Calculations with PBE+D3(BJ) in the unnamed code are carried out on 12 crystals that contain platinum, one at a time, to find one with a volume per atom of 21.3 Å³, within 0.2 Å³.

The following table lists the candidates and their known mean atomic mass.

```
candidate         mean atomic mass (u)
NbPtSe4 (P2/m)                  100.64
Pt3Te4Se2 (Cm)                  139.29
TiPtSe4 (P2/m)                   93.14
ZrPtSe2S2 (P2/m)                 84.73
NbPtSe2S2 (P3m1)                 85.01
PdPtTe4 (P2/m)                  135.32
TiPtSe2S2 (P2/m)                 77.50
PtSe2 (P6_3/mmc)                117.67
TiPtSe4 (P-3m1)                  93.14
Pt2SnTe6 (P-3m1)                141.61
TiPtSe3S (P3m1)                  85.32
Pt2TeSe3 (P3m1)                 125.78
```

For crystals that contain platinum, previous results indicate that the volume per atom is mostly larger where the mean atomic mass is higher. The next candidate is chosen on this basis. The first calculation is carried out for TiPtSe2S2 and yields a volume per atom of 19.8 Å³. Since the result falls short of the target, the next candidate should have a higher mean atomic mass. TiPtSe4 (P2/m), at 93.14 u, is selected and yields 20.8 Å³. A linear estimate from the two most recent results puts the target near a mean atomic mass of 100.96 u. The nearest remaining candidate is NbPtSe4 (100.64 u), which yields 21.4 Å³. With this result the search is complete after three runs. The crystal matches 21.3 Å³ within the tolerance.